Here the search runs over 16 crystals of two elements, seeking an elastic constant C33 of 72.1 GPa within 2.0 GPa. We compute one candidate at a time, with PBE+D3(BJ) in GPAW 26.7.0.

We already have the volume per atom for each candidate from previous calculations:

```
candidate  structure  volume per atom (Å³)
BiTe           P-3m1                  33.5
NbS2       CdI2 type                  18.2
WS2              R3m                  17.4
WSe2        P6_3/mmc                  19.8
VI2        CdI2 type                  30.8
WS2         P6_3/mmc                  17.4
CuI         wurtzite                  27.0
GaTe        P6_3/mmc                  29.9
In2S3           R-3m                  22.0
CdSe          P3_221                  24.2
TaS2             R3m                  18.7
PI3              R-3                  35.6
BN          wurtzite                   5.9
GaSe           P-6m2                  24.5
InTe             R3m                  34.7
GaTe          P6_3mc                  29.9
```

In earlier results for crystals of two elements, candidates with a larger volume per atom have mostly had a lower elastic constant C33, which points the search in a useful direction.

1. The first candidate is BiTe, with an elastic constant C33 of 53.5 GPa.
2. The value is below the target, so we turn to a crystal with a smaller volume per atom. For VI2, at 30.8 Å³, the result is 25.9 GPa.
3. Contrary to the rule of thumb, VI2 takes us further from the target. The volume per atom is clearly not the only factor, and the search goes on. To bring the value up, we pick GaTe (P6_3/mmc), whose volume per atom of 29.9 Å³ is smaller. This yields 36.2 GPa.
4. The result lies below the target. We therefore move to GaSe, with a smaller volume per atom of 24.5 Å³, and obtain 36.2 GPa.
5. That is too low, so next we take a crystal with a smaller volume per atom: CdSe, whose volume per atom is 24.2 Å³. It gives 73.0 GPa.

The search is therefore over: this crystal meets the requirement.